The question is which of 9 crystals of space group P-6m2 that contain ruthenium has an elastic constant C44 equal to 46.31 GPa to within 2.00 GPa. Candidates are calculated one after another with SevenNet-l3i5, using SevenNet.

The formation energy of each candidate, known from earlier calculations, is listed below.

| candidate | formation energy (eV/atom) |
|---|---|
| YGaRu3Bi | -0.08 |
| GaRu6Sn | 0.10 |
| Pd2IrRuGe2 | -0.19 |
| Al2Co3Ru3 | -0.14 |
| Co5CuRu | 0.06 |
| CoPd2RuGe2 | -0.21 |
| Al3Cu3Ru2 | -0.16 |
| Al5CuRu | -0.17 |
| Ni5CuRu | 0.07 |

The choice is guided by earlier results for crystals of space group P-6m2 that contain ruthenium: in these, the elastic constant C44 is mostly higher where the formation energy is higher.

The search begins with Pd2IrRuGe2, which gives 4.50 GPa. The value is too low. Ni5CuRu, with its higher formation energy of 0.07 eV/atom, is calculated next and yields 46.75 GPa. The search is complete: the crystal sought has been identified after two runs.